Finding a crystal with a chosen density among crystals of space group P4/mmm

We have 10 crystals of space group P4/mmm and want one with a density of 10.812 g/cm³, give or take 0.300 g/cm³. The density is calculated with PET-OMat-S, using UPET 0.3.1, for one crystal at a time. For every candidate we already know the mean atomic mass, as the following table shows.

```
candidate,mean atomic mass (u)
Ti2Al12WMo,43.7
SrHfBiSb5,135.5
CoNi6Pt,75.8
ScPb2SbO6,67.7
Cd3BN3,55.7
Rb2GaTlCl6,65.8
GaInN2,53.1
MnFe6Co,56.1
Fe2Ni2Ir5Si,121.8
In4AuPd,127.1
```

Earlier results for crystals of space group P4/mmm suggest a trend: a higher mean atomic mass usually comes with a higher density. The choice of candidates follows this trend.

We begin with ScPb2SbO6, which gives 8.147 g/cm³. The result is below the target, so the next candidate should have a higher mean atomic mass. We take CoNi6Pt, whose mean atomic mass is 75.8 u, and get 10.975 g/cm³. This crystal meets the target of 10.812 g/cm³ within the tolerance, so it is the one we were looking for. The search took two runs.